Target mean nearest-neighbour distance of SiGe (Pmma): scan in biaxial strain in the (010) plane

Calculations with CP2K 2026.2 at the LDA level are used to find the biaxial strain in the (010) plane at which SiGe (Pmma) has a mean nearest-neighbour distance of 2.371 Å ± 0.002 Å. No runs are provided outside the set 0, +1, +2 and +3 %.

A first calculation at 0 % gives 2.359 Å. +2 % is chosen next. The value so far is too low, and stretching a crystal usually moves its atoms apart. The run with +2 % gives 2.385 Å. From the last two points, a straight line predicts the target at about +0.9 %. Running at +1 %, the nearest available value, gives 2.372 Å. That lies within the tolerance, so no further runs are made.

All runs, in chronological order:

```
strain (%),mean nearest-neighbour distance (Å)
0,2.359
2,2.385
1,2.372
```